The target is a longitudinal speed of sound of 5.399 km/s, within 0.100 km/s. There are 12 crystals of space group Cm to choose from. Each is calculated in turn with PET-MAD-S 1.6 in UPET.

For each candidate, the known mean atomic mass is shown in the table.

```
candidate      mean atomic mass (u)
TaNb2C3                       67.13
Ag2SbPS6                      56.08
Be6TeS5                       28.50
WMoBiP3                       96.95
ZrSi3Ge4                      58.25
Al2GaIn3As3N3                 61.24
Si3PbC4                       42.44
InB5N6                        21.08
HfSiC2                        57.65
Ta2Nb4AsP5                    80.28
Ti2RuWO8                      42.39
Zr3HfTiN5                     57.01
```

Among crystals of space group Cm, a higher mean atomic mass mostly goes with a lower longitudinal speed of sound. This follows from earlier results and guides the search.

1. We start with Si3PbC4, which gives 7.738 km/s.
2. The result is above the target. The next choice is TaNb2C3, with a higher mean atomic mass of 67.13 u. It gives 5.957 km/s.
3. A straight line through the last two points suggests a mean atomic mass of about 74.87 u. The candidate left that comes nearest is Ta2Nb4AsP5, with 80.28 u. It gives 6.005 km/s.
4. Against the rule of thumb, Ta2Nb4AsP5 gives a value further from the target. The mean atomic mass does not tell the whole story. We continue. Since the value is too high, we move to a higher mean atomic mass. The candidate is WMoBiP3 (96.95 u), which gives 5.404 km/s.

The result is close enough to the target of 5.399 km/s. This crystal is the answer, found after four runs.